The problem is to find which of 14 crystals that contain calcium has a maximum zone-centre phonon frequency without LO shift of 702.2 cm⁻¹, within 20.0 cm⁻¹. The maximum zone-centre phonon frequency without LO shift is calculated with rigid-ion Morse in LAMMPS 22 Jul 2025, for one candidate at a time.

We begin from the values of bulk modulus found in earlier calculations, which are given for each candidate in the table.

\begin{tabular}{lrr}
\hline
candidate & structure & bulk modulus (GPa) \\
\hline
SrCaSn2O6 & Imm2 & 158.3 \\
Ba2CaTi3O9 & P-3m1 & 166.3 \\
Ca4ZnO5 & I4/mmm & 123.4 \\
SrCaSn2O6 & Fm-3m & 157.1 \\
SrCa3O4 & C2/m & 105.5 \\
CaMgTi2O6 & Imm2 & 185.9 \\
SrCaO2 & R-3m & 95.2 \\
CaZn2O3 & I4/mmm & 139.8 \\
CaSc2ZrO6 & R3 & 176.2 \\
Ca2ZrTiO6 & P4/mmm & 180.6 \\
Sr3Ca2O5 & C2/m & 89.3 \\
SrCa3O4 & R-3m & 106.9 \\
BaCaO2 & P-6m2 & 76.7 \\
CaZn3O4 & Pm & 118.5 \\
\hline
\end{tabular}

The choice is guided by a tendency seen in earlier results for crystals that contain calcium: a higher bulk modulus mostly goes with a higher maximum zone-centre phonon frequency without LO shift.

Starting with SrCaSn2O6 (Fm-3m), we obtain 911.1 cm⁻¹. The result exceeds the target. We therefore turn to SrCa3O4 (R-3m), whose bulk modulus is lower at 106.9 GPa, and obtain 569.5 cm⁻¹. Assuming a straight-line relation between the last two results, we arrive at a bulk modulus of about 126.4 GPa. Taking Ca4ZnO5, at 123.4 GPa the nearest remaining, we find 698.4 cm⁻¹. The result matches the target of 702.2 cm⁻¹ within the tolerance, so this is the crystal we were looking for.